**Crystals that contain iridium: looking for a suitable Grüneisen parameter**

Among 9 crystals that contain iridium, the aim was to find one whose Grüneisen parameter is 2.101, give or take 0.030. Each candidate was calculated in turn with PET-OMAD-S, using UPET. Here are the formation energies of the candidates, as known from previous calculations:

| candidate | structure | formation energy (eV/atom) |
|---|---|---|
| Li2GaIr | F-43m | −0.39 |
| IrW | Pmma | −0.31 |
| Cu3Ir | Cu3Au type | 0.13 |
| CaIrSi3 | I4mm | −0.68 |
| Y3AgIr2 | P-3m1 | −0.65 |
| TiAlCuIr | F-43m | −0.66 |
| IrRu | WC type | −0.02 |
| Sc3AlIr4 | Im-3m | −0.98 |
| TiIrSb | half-Heusler | −0.78 |

Earlier results for crystals that contain iridium show that those with a higher formation energy mostly have a larger Grüneisen parameter, and I used that to guide the choice. The first candidate was Li2GaIr, with a Grüneisen parameter of 1.422. With the result too low, I turned to IrRu, which has a higher formation energy (−0.02 eV/atom), and obtained 2.442. That is too high, so the next candidate had a lower formation energy: IrW, at −0.31 eV/atom. It gave 2.106. This crystal fits the target, so no further candidates needed checking.